### Screening crystals of three elements by density

To find a crystal with a density of 6.62 g/cm³ (within 0.10 g/cm³) among 13 crystals of three elements, I ran PBEsol calculations in Quantum ESPRESSO, one candidate after another.

The mean atomic mass of every candidate is already known and is listed below.

```
candidate     structure  mean atomic mass (u)
Hf2CN              Pmmn                    96
CaSiN2            I-42d                    24
Cd4TeS3            P3m1                    84
ScNiP      half-Heusler                    45
Ti3CN2             Immm                    31
In3As2P          P6_3mc                    88
ScPdP      half-Heusler                    61
CaZn2P2           P-3m1                    47
HfNiSi4            P2/c                    58
Ga3AsN2            Imm2                    52
BaMg2O3            Immm                    39
Ga4P3N            P-43m                    48
TiAl4Ni            Amm2                    36
```

Past results for crystals of three elements show the mean atomic mass and density rising together for the most part, with a higher mean atomic mass generally meaning a higher density. That shaped the order of the search.

For Ti3CN2, the first candidate, the density came out as 5.36 g/cm³. Since the result is below the target, I picked ScNiP, whose mean atomic mass is higher, at 45 u. It came out at 5.06 g/cm³. ScNiP went the wrong way, contrary to the rule of thumb, which shows that the mean atomic mass is not the whole story. With the result too low, I turned to HfNiSi4, which has a higher mean atomic mass (58 u), and obtained 6.60 g/cm³. So this is the crystal in question, and the search ended after three runs.